This section looks for the biaxial strain in the (001) plane that gives CdZnS2 (P-4m2) a bulk modulus of 65.62 GPa, allowing a tolerance of 0.50 GPa. The calculations were carried out with PBEsol in Quantum ESPRESSO. Because the available runs cover just -2.4, -1.2, 0, +1.2 and +2.4 %, the question can only be answered to the resolution of these settings.

The search began with a run at 0 %, giving 70.08 GPa. The value is above the target, but with only one result the direction is unclear, so I tried +2.4 % next, which gives 65.36 GPa. This lies close enough to the target of 65.62 GPa, and the search was therefore stopped after two runs.